At what thickness of a film with (0001) faces does the electron affinity of In2O3 (R-3c) reach 5.012 eV, within 0.003 eV? Calculations with PBE in Quantum ESPRESSO answer this question. Calculations can be run only at the settings 4.9, 7.4, 9.8 and 12.3 Å.

A first calculation at 4.9 Å gives 4.421 eV.

With the first run at the edge of the range and its value too low, one side of the range is closed. The next run is at 9.8 Å. Its value is 5.018 eV.

The runs at 4.9 Å and 9.8 Å lie on either side of the target. We therefore calculate at 7.4 Å, obtaining 5.010 eV.

This value is close enough to the target of 5.012 eV. No further run is needed.